## Search for a target formation energy among crystals that contain tungsten

To find which of 10 crystals that contain tungsten had a formation energy of -0.401 eV/atom (tolerance 0.030 eV/atom), I calculated the formation energy candidate by candidate using CP2K with PBE. For every candidate the mean atomic mass was already available, as listed below.

| candidate | mean atomic mass (u) |
|---|---|
| Cr7W6 (R-3m) | 112.85 |
| WSiGe (Fmm2) | 94.85 |
| NbWO5 (Pmmm) | 50.96 |
| ReW6Mo (Pmmm) | 173.15 |
| AlW2N3 (P-6m2) | 72.78 |
| PtW3Si5 (Imm2) | 98.56 |
| Ti3WSi8 (Cm) | 46.01 |
| CoNi2WSi8 (P2/m) | 48.74 |
| W3Mo2 (Fmmm) | 148.68 |
| Ta4WC5 (I4/m) | 96.77 |

For crystals that contain tungsten, a higher mean atomic mass had mostly gone with a higher formation energy in earlier results. I chose candidates with that in mind. The first candidate was NbWO5, and its formation energy came out as -2.354 eV/atom. Since the value was too low, I went for ReW6Mo, with a higher mean atomic mass of 173.15 u. It came out at 0.111 eV/atom. From a linear estimate based on the last two results, the target corresponded to a mean atomic mass of roughly 147.77 u. The closest remaining candidate was W3Mo2, at 148.68 u, which gave 0.005 eV/atom. That was too high, so I took a crystal with a lower mean atomic mass next: Cr7W6, with a mean atomic mass of 112.85 u. It gave 0.103 eV/atom. The step to Cr7W6 led away from the target, against expectation, so the mean atomic mass did not tell the whole story. The search continued. Since the value was too high, I went for AlW2N3, with a lower mean atomic mass of 72.78 u. It came out at -0.407 eV/atom. The result was within the tolerance, so the search among the crystals ended here after five runs.